**The maximum zone-centre phonon frequency without LO shift of SrRu2O6 (P-31m) as a function of biaxial strain in the (0001) plane: search for the target value**

Sought is the biaxial strain in the (0001) plane at which SrRu2O6 (P-31m) has a maximum zone-centre phonon frequency without LO shift of 648.30 cm⁻¹, within 1.00 cm⁻¹. Calculations with LDA in the unnamed code are used. Only -4.5, -3, -1.5 and 0 % are supported as settings for new runs.

Starting at 0 %, the result is 671.59 cm⁻¹. With the end of the range already tried and found too high, the remaining settings all lay on one side. Of these, -3 % was chosen next. It gave 654.15 cm⁻¹. From a straight line through the last two results, the target is expected at about -4.0 %. The run at -4.5 %, the nearest possible, gives 648.62 cm⁻¹. The target of 648.30 cm⁻¹ is thus met within the tolerance, and the search is concluded after three runs.

The table below gives every run described above, in the sequence in which the runs were carried out.

```
strain (%),"max. phonon at Γ, no LO shift (cm⁻¹)"
0,671.59
-3,654.15
-4.5,648.62
```